Goal of this workflow: among 13 crystals that contain gallium, find one whose band gap is within 0.060 eV of 0.737 eV. The candidates are calculated one at a time in CP2K 2026.2 at the LDA level. We started from structures that had been relaxed with PBE. We already have the mean atomic mass of all candidates. Here it is:

| candidate | structure | mean atomic mass (u) |
|---|---|---|
| ScGaO3 | R-3 | 32.5 |
| Sc6Ga2InN9 | P-31m | 36.1 |
| Sc2GaN3 | P-3m1 | 33.6 |
| Ga2In3As5 | I-4m2 | 85.9 |
| Ga5As3P2 | R3m | 63.5 |
| GaInN2 | P4/mmm | 53.1 |
| YGaP2 | P3m1 | 55.1 |
| Mn6AlGaC2 | Fm-3m | 45.0 |
| ScAlGaN3 | Imm2 | 30.6 |
| YGaAs2 | P3m1 | 77.1 |
| MnGaGe | P4/nmm | 65.8 |
| Al4GaIn2P7 | Imm2 | 44.6 |
| Zn3Ga2O6 | R3m | 39.2 |

Earlier results for crystals that contain gallium show that those with a higher mean atomic mass mostly have a smaller band gap. This guides which candidate to try next.

We start with YGaAs2, which gives 0.152 eV. Since we fell short, the next choice is MnGaGe, with a lower mean atomic mass of 65.8 u. Its result is 0.000 eV. The rule of thumb did not hold for MnGaGe, whose result moved away from the target. So mean atomic mass alone does not decide it. Since we fell short, the next choice is GaInN2, with a lower mean atomic mass of 53.1 u. Its result is 0.000 eV. That is too low, so we move to a crystal with a lower mean atomic mass: Zn3Ga2O6, at 39.2 u. It gives 0.760 eV. The result lies within the tolerance, which makes this crystal the answer.